**Finding the share of Ta replaced by Nb at which Ta2O5 (Cmmm) has the required band gap**

At which share of Ta replaced by Nb does the band gap of Ta2O5 (Cmmm) reach 1.82 eV, within 0.03 eV? This is answered with PBE calculations in CP2K. Before these calculations, all structures were relaxed with PBEsol. Calculations can be carried out only at the following settings: 0, 25, 50, 75 and 100 %.

Starting at 100 %, the result is 1.50 eV. Because the opening run used the extreme setting and fell short of the target, the remaining options all lie on one side of it. Next in line is 75 %, with a result of 1.59 eV. From a linear estimate through the last two runs, the target lies near 11 %. The run at 0 %, the closest available, gives 2.17 eV. Using a straight line through the last two runs, the estimate is about 45 %. The nearest setting, 50 %, yields 1.83 eV. This is within the tolerance of the target, and the search ends.